### Finding a crystal with a set minimum direct gap among crystals that contain selenium

Using HSE06 in VASP 6.6.1, calculate the minimum direct gap of 13 crystals that contain selenium one by one until one comes to 3.565 eV within 0.100 eV. Structures were relaxed beforehand with r2SCAN.

Candidates with their known mean atomic mass:

```
candidate     structure  mean atomic mass (u)
MgSe           P4_2/mnm                    52
In4CdP4Se           R3m                    77
ScAl2GaSe6           R3                    64
CdSe        zinc blende                    96
Ca2TeSe            R-3m                    72
In2AgAsSe2        I-4m2                    95
Mg2GaCuSe4        I-42m                    62
Pb10SeS9           C2/m                   122
K5CuSe3           P-62m                    55
Zn3CdSe4          P-4m2                    78
Ge3Te2Se         I4/mmm                    92
Zn4SeS3            P3m1                    55
YAgSe2             P3m1                    89
```

In earlier results for crystals that contain selenium, a smaller minimum direct gap was mostly found together with a higher mean atomic mass. This steers the choice.

First candidate: CdSe, minimum direct gap 1.503 eV. That is below the target. Moved to a lower mean atomic mass with K5CuSe3, at 55 u. Result: 1.639 eV. Going to a lower mean atomic mass because the value is too low: MgSe, mean atomic mass 52 u, result 3.622 eV. This is the crystal sought (target 3.565 eV). Search stopped after three runs.